Finding the thickness of a film with (11-20) faces that gives InSb (wurtzite) a target ionisation energy

Goal: an ionisation energy of 5.003 eV for InSb (wurtzite), within 0.020 eV, by varying the thickness of a film with (11-20) faces. All runs use PBE in VASP. Only the settings 4.7, 7, 9.4 and 11.7 Å are available for runs.

Run 1 at 7 Å: 4.906 eV.

The result lies below the target, and a single run gives no direction. The run at 4.7 Å gives 4.991 eV.

With this result inside the tolerance, the search for 5.003 eV is complete.